**Tuning the volume per atom of AgCNO (Cmcm) by biaxial strain in the (100) plane**

Problem: find the biaxial strain in the (100) plane at which the volume per atom of AgCNO (Cmcm) reaches 15.23 Å³ within 0.02 Å³. The volume per atom is calculated with rVV10 in the unnamed code. Calculations are available only at the following settings: -2, -1, 0, +1 and +2 %.

At 0 % the calculation yields 15.30 Å³. This is too high. A single run does not show the direction of change, so a second run is made at −2 %, giving 15.57 Å³.

The value moved away from the target. The setting is therefore changed in the opposite direction, to +1 %, giving 15.22 Å³. The result lies within the tolerance, so the search ends here. An interpolation between the runs puts the setting that gives exactly 15.23 Å³ near +0.88 %.